### Identification of a crystal of prescribed band gap among crystals that contain zinc

For 10 crystals that contain zinc, the band gap is computed one by one with TASK using GPAW, until a value of 5.3 eV within 0.1 eV is found. The calculations were performed on structures previously relaxed at the PBEsol level. Known values of the mean atomic mass are given for all candidates in the following table.

| candidate | structure | mean atomic mass (u) |
|---|---|---|
| ZnAg2SnS4 | I-42m | 66 |
| MgZnCd2Se2S2 | P3m1 | 67 |
| ZnS | zinc blende | 49 |
| Zn2SeS | P3m1 | 60 |
| ZnCd2SeS2 | Imm2 | 72 |
| ZnBeSe2 | R3m | 58 |
| MgHfZnSnO6 | R3 | 48 |
| ZnCd3Te4 | P-43m | 114 |
| ZrZn2SiO6 | R3 | 35 |
| Zn2GeSnO6 | R3 | 42 |

For crystals that contain zinc, a smaller band gap has mostly been found together with a higher mean atomic mass in earlier results, and candidates are chosen on this basis.

1. A first calculation is made for MgHfZnSnO6, giving 4.9 eV.
2. Since the result is too low, a lower mean atomic mass is required. The candidate Zn2GeSnO6 (42 u) gives 2.8 eV.
3. With Zn2GeSnO6, the distance to the target increases, so the mean atomic mass cannot be the only relevant quantity. The search is carried on. As the value lies below the target, ZrZn2SiO6 is selected, having a lower mean atomic mass of 35 u. It gives 5.3 eV.

The search is ended here, since this crystal is the one sought. It was found after three runs.